This workflow searches for the share of S replaced by Cl that brings the film height of HfSnSe2S2 (sheet) to 3.142 Å (tolerance 0.004 Å). Each run is a PBEsol calculation in VASP. The permitted settings are fixed at 0, 8.33, 12.5 and 25 %, and no other values can be requested.

The search begins with a run at 0 %. The result is 3.231 Å. The first run used a setting at the end of the available range, and its result was too high. Only settings on one side therefore remain, and the next to try is 12.5 %, which gives 3.210 Å.

This moves towards the target without reaching it. Continuing in the same direction, 25 % gives 3.141 Å. With this value inside the tolerance, the workflow finishes.